Target: a minimum direct gap of 1.4 eV within 0.1 eV, among 11 crystals of four elements. Each candidate is calculated in turn with PBEsol in VASP.

Each candidate's formation energy is already known from earlier calculations:

```
candidate   structure  formation energy (eV/atom)
CsRbMg2F6      P4/mmm                       -3.26
BaZn2AsP         P3m1                       -0.65
AlGaIn3P5          Cm                       -0.31
LuYMgO4          I4mm                       -3.21
AlCd2AgSe4      I-42m                       -0.57
AlGa2In2N5        R3m                       -0.47
Sr3HfSn2O9     P4/mmm                       -2.70
Y4AlInN6         P3m1                       -1.26
Zr2SiGe3N8         Cm                       -0.63
Sr3HfTi2O9       Cmmm                       -3.34
Zr2NiPtSn2        R3m                       -0.90
```

Among crystals of four elements, those with a higher formation energy have mostly had a smaller minimum direct gap in earlier results, which guides the search.

Candidate 1 is AlGaIn3P5, with a minimum direct gap of 1.1 eV. Since the target is undershot, the next candidate is AlGa2In2N5, whose formation energy is lower at -0.47 eV/atom, and it returns 0.5 eV. Contrary to the rule of thumb, AlGa2In2N5 moved the result away from the target. Something besides formation energy matters here. The search goes on. Since the result falls short, the next pick has a lower formation energy: Y4AlInN6 at -1.26 eV/atom, yielding 1.4 eV. Match found after three runs: this crystal meets 1.4 eV within tolerance.